For CoPtSi2 (Pm), I need the pressure that brings the lattice parameter c to 11.7252 Å, within 0.0200 Å. The runs use PET-OMat-S in UPET. The available settings are 0, 3, 6 and 12 GPa, and nothing in between.

Starting point 12 GPa. Result: 11.6702 Å. The value so far is too low. Since pressure usually shortens the lattice parameters, I moved to 6 GPa, which gave 11.7694 Å. No setting meets the tolerance. The target lies between the results of 6 GPa and 12 GPa, but neither is close enough. The closer one is 6 GPa, with 11.7694 Å. A straight line between the two results reaches 11.7252 Å at about 8.7 GPa.